**FeNi (R-3m): setting the density through the choice of biaxial strain in the (0001) plane**

The question is at which biaxial strain in the (0001) plane the density of FeNi (R-3m) reaches 8.28 g/cm³, within 0.01 g/cm³. I approached it with PBE calculations in SIESTA 5.4.2. It should be said that the calculations are restricted to 0, +0.5, +1 and +1.5 %.

At +0.5 %, the calculation gives 8.34 g/cm³.

Because stretching a crystal usually lowers its density, and the current value is too high, the appropriate next step is +1 %. The run there gives 8.28 g/cm³.

This agrees with 8.28 g/cm³ within the tolerance, so no further runs are needed.